The question addressed here is at which biaxial strain in the plane normal to [111] the pressure of GaN (zinc blende) comes to 8.83 GPa within 0.70 GPa. Calculations with LDA in the unnamed plane-wave code provide the answer. Runs can be carried out at -2.5, -1.25, +0.83 and +2.08 %, and at no other setting.

At +2.08 %, the initial run gives -6.02 GPa. It is known that stretching a crystal lowers the pressure in it. As the result so far is too low, the search moves to -1.25 %, where the value is 4.08 GPa. By a linear estimate through the last two points, the target lies at about -2.8 %. The next run therefore uses -2.5 % and gives 8.51 GPa. The result therefore matches the target of 8.83 GPa within the tolerance, and no further runs are needed.

The runs are summarized below in the sequence in which they were made.

```
strain (%)  pressure (GPa)
2.08                 -6.02
-1.25                 4.08
-2.5                  8.51
```